# Finding the right strain along [111] under uniaxial stress for a chosen band gap in BP (zinc blende)

At which strain along [111] under uniaxial stress does the band gap of BP (zinc blende) reach 1.759 eV, within 0.007 eV? Calculations with HSEsol in VASP can answer this. A separate method, PBEsol, was used earlier to relax the crystal structures. Runs were possible at a fixed set of settings only. These were -1.5, -1, -0.5 and 0 %.

The first run is at 0 %. It gives 1.912 eV.

With -0.5 %, the value is 1.864 eV. This setting comes next because the first run, at one end of the range, gave a value that was too high. Only one side was left to try.

Draw a straight line through the last two points. It reaches the target near -1.59 %. At -1.5 %, the nearest option, the result is 1.764 eV.

That meets the target of 1.759 eV, so the search is over.

Below is a list of every run, from first to last.

| strain (%) | band gap (eV) |
|---|---|
| 0 | 1.912 |
| -0.5 | 1.864 |
| -1.5 | 1.764 |